This page tracks a search among 11 crystals of the NiAs type. The goal is a lattice parameter a of 3.703 Å, give or take 0.030 Å. Candidates are calculated one by one with PBEsol in Quantum ESPRESSO.

The mean atomic mass is already known for every candidate. It is listed below.

\begin{tabular}{lr}
\hline
candidate & mean atomic mass (u) \\
\hline
NiSi & 43 \\
CdRh & 108 \\
FeTe & 92 \\
CoBi & 134 \\
NiCu & 61 \\
NiB & 35 \\
AlSb & 74 \\
ZnTe & 96 \\
PtSn & 157 \\
GaAs & 72 \\
CoAs & 67 \\
\hline
\end{tabular}

Earlier results for crystals of the NiAs type show a trend. Those with a higher mean atomic mass mostly have a larger lattice parameter a. We use this to guide the choice.

For CoBi, the first candidate, we get 3.994 Å. Too high. We move to a lower mean atomic mass and try CdRh (108 u). The result is 4.309 Å. The result for CdRh does not follow the trend. The mean atomic mass is not the only thing that counts. Since the value is too high, we look for a lower mean atomic mass. CoAs has 67 u. It gives 3.519 Å. A straight line through the last two points hits the target near a mean atomic mass of 77 u. The best remaining match is AlSb, at 74 u. Its result is 4.086 Å. Above target. The next choice is GaAs, with a lower mean atomic mass of 72 u. Its result is 3.707 Å. This crystal meets the target of 3.703 Å within the tolerance. We stop here, after five runs.